To find the pressure at which AlGa3B2N6 (Cm) has a band gap of 3.314 eV (within 0.009 eV), I ran a series of r2SCAN calculations in VASP. No settings other than 0, 2.5, 5 and 10 GPa can be used for the runs.

At 0 GPa, the calculation gives 3.225 eV. With the first run at the end of the available range giving a value that is too low, all remaining settings lie on one side of it. Of these, 2.5 GPa is tried next and gives 3.274 eV. Drawing a straight line through the two most recent points puts the target near 4.5 GPa, so the next run is at 5 GPa, the closest setting available, and it yields 3.319 eV. This agrees with 3.314 eV within the tolerance, so no further runs are needed.